I looked for the shear strain between [001] and [110] at which the minimum direct gap of AlAs (zinc blende) comes to 1.77 eV, within 0.01 eV, using PBEsol in VASP. We can only run the calculations at 0, +1.2, +2.4 and +3.6 %.

Starting at 0 % gives 1.90 eV. With the first run at the limit of the range giving a value that was too high, every remaining setting lies on one side of it. Next in line was +1.2 %, which gave 1.84 eV. A linear estimate through the last two runs gives about +2.6 %. +2.4 % is the nearest setting there, with 1.78 eV. This meets the target of 1.77 eV within the tolerance, and the search stops after three runs.